**Search for the share of In replaced by Al that gives GaIn3Sb2As2 (Pmm2) a target density**

Sought: the share of In replaced by Al at which the density of GaIn3Sb2As2 (Pmm2) reaches 4.301 g/cm³, within 0.060 g/cm³. This is answered by calculations with PET-MAD-S 1.6 in UPET. No settings other than 0, 33.3, 66.7 and 100 % are available for runs.

The search begins at 0 %, which gives 5.576 g/cm³. The result from the first run, made at one end of the settings, is too high. The search is thus confined to one side, and 66.7 % follows. The value obtained is 4.807 g/cm³. The last step went the right way, but not far enough. Further on, 100 % gives 4.339 g/cm³. The target of 4.301 g/cm³ is met within the tolerance. The search is complete after three runs.